## Search among crystals that contain zinc by band gap

Sought is the one among 12 crystals that contain zinc whose band gap equals 1.05 eV within 0.10 eV. Each candidate is calculated in turn with PBEsol+D3(BJ) using GPAW. Structural relaxation preceded the calculations and was done with r2SCAN.

Below, each candidate appears with its known mean atomic mass.

| candidate | structure | mean atomic mass (u) |
|---|---|---|
| ZnCO3 | R-3c | 25.08 |
| MgZnGa4O8 | F-43m | 35.47 |
| Zn2CdO3 | Cm | 48.53 |
| ZnCd3SeS3 | Pm | 72.22 |
| Mg3Zn2CdTe6 | P3m1 | 90.14 |
| Zn3SO2 | Cmc2_1 | 43.37 |
| CaZnSi2O6 | C2/c | 25.76 |
| Mg2Zn3O5 | Imm2 | 32.47 |
| ZnSn2O3 | C2/m | 58.47 |
| MgZnO2 | I4_1/amd | 30.42 |
| Ba4ZnCu2HgO8 | I4/mmm | 66.90 |
| SrZn2N2 | P-3m1 | 49.28 |

Guiding the choice is a trend seen in earlier results for crystals that contain zinc: a higher mean atomic mass mostly goes with a smaller band gap. Starting with ZnSn2O3, the calculation gives 1.29 eV. With the value above the target, ZnCd3SeS3 is tried next for its higher mean atomic mass of 72.22 u. The result is 1.01 eV. Since the result falls within the tolerance of the target, this crystal is the answer and the search ends.